Finding the pressure that gives NiSi2 (fluorite) a chosen density

This search looks for the pressure that gives NiSi2 (fluorite) a density of 4.99 g/cm³. The tolerance is 0.01 g/cm³. Each run uses r2SCAN in GPAW. Settings are fixed in advance. They are 0, 1.5, 3 and 4.5 GPa, and runs are possible at these only.

A first calculation at 0 GPa gives 4.85 g/cm³. The value so far is too low. It is known that pressure raises the density. The next setting is therefore 3 GPa. It gives 4.94 g/cm³. A straight line through the last two runs reaches the target at about 4.7 GPa. The nearest available setting is 4.5 GPa. It gives 4.98 g/cm³. That is close enough to 4.99 g/cm³. No further runs are needed.